The target is a minimum direct gap of 0.56 eV, within 0.06 eV. There are 10 crystals that contain antimony to choose from. Each is calculated in turn with LDA in GPAW. Before these calculations, the structures had been relaxed with PBEsol.

The candidates and their known mean atomic masses are listed below.

```
candidate   structure  mean atomic mass (u)
FeSbS          P2_1/c                 69.89
TaPb2SbO6        Amm2                 81.31
Al2InSb2As       Imm2                 81.20
B3SbAsP            Cm                 43.35
Na3Sb        P6_3/mmc                 47.68
TaSbO5           Amm2                 54.67
InAlSb2         F-43m                 96.33
NaSbO3            R-3                 38.55
Na3SbS4         I-43m                 39.87
CsMnSb         P4/nmm                103.20
```

Among crystals that contain antimony, a higher mean atomic mass mostly goes with a smaller minimum direct gap. This follows from earlier results and guides the search.

1. For FeSbS, the first candidate, the calculated minimum direct gap is 0.67 eV.
2. Since the value is too high, we move to a higher mean atomic mass. The candidate is Al2InSb2As (81.20 u), which gives 0.58 eV.

This matches the target of 0.56 eV. The search stops with this crystal.